Which of 11 crystals of three elements has an elastic constant C13 of 83 GPa, within 8 GPa? Each candidate is calculated in turn. The calculations use MACE-MPA-0 in MACE. Each candidate already has a calculated mean nearest-neighbour distance. The values are as follows.

| candidate | structure | mean nearest-neighbour distance (Å) |
|---|---|---|
| HgPbTe2 | P-4m2 | 2.99 |
| HfCo2Cu | P3m1 | 2.52 |
| Cu3Au3Sn2 | R-3m | 2.75 |
| HfNbO4 | R-3m | 2.19 |
| HfNb4C5 | R-3m | 2.26 |
| NbNi6Mo | P-6m2 | 2.55 |
| Co7SiGe | P3m1 | 2.37 |
| CoNi2Mo2 | I4mm | 2.51 |
| In2SbP | R3m | 2.65 |
| HfMo5N6 | P-31m | 2.19 |
| TaSi4C5 | P3m1 | 1.93 |

Earlier results for crystals of three elements show a trend. Those with a larger mean nearest-neighbour distance mostly have a lower elastic constant C13. This guides the choice. The rule applies only to crystals of three elements. The opening candidate is HfNbO4, with a result of 239 GPa. The result is too high. Next comes Cu3Au3Sn2, with a larger mean nearest-neighbour distance of 2.75 Å. Its value is 80 GPa. The match is found. The search ends here, after two runs.